Among 11 crystals of two elements, a basal-plane phonon-limited resistivity at 300 K of 63.39 μΩ cm, within 0.90 μΩ cm, is sought. Each candidate is calculated in turn with PBEsol in the unnamed plane-wave code. The Drude plasma energy of each candidate, known from earlier calculations, is listed below.

| candidate | structure | Drude plasma energy (eV) |
|---|---|---|
| MoB2 | R-3m | 6.234 |
| Ti2Cu | I4/mmm | 3.617 |
| In2Ir | P4/mmm | 5.152 |
| Li3Zn2 | R-3m | 6.471 |
| AgPt | R-3m | 7.004 |
| Ta3Nb | P4/mmm | 8.785 |
| AlB2 | P6/mmm | 9.040 |
| CuAg2 | I4/mmm | 8.651 |
| W2Mo | P-3m1 | 7.987 |
| Ti2Al | P6_3/mmc | 3.291 |
| LuB2 | P6/mmm | 5.909 |

The choice is guided by earlier results for crystals of two elements: a higher Drude plasma energy usually comes with a lower basal-plane phonon-limited resistivity at 300 K.

1. First candidate: Li3Zn2. Its basal-plane phonon-limited resistivity at 300 K comes out as 11.19 μΩ cm.
2. The value lies below the target, so Ti2Al is chosen for its lower Drude plasma energy, 3.291 eV. It yields 63.39 μΩ cm.

This is within the tolerance, and the search stops at this crystal after two runs.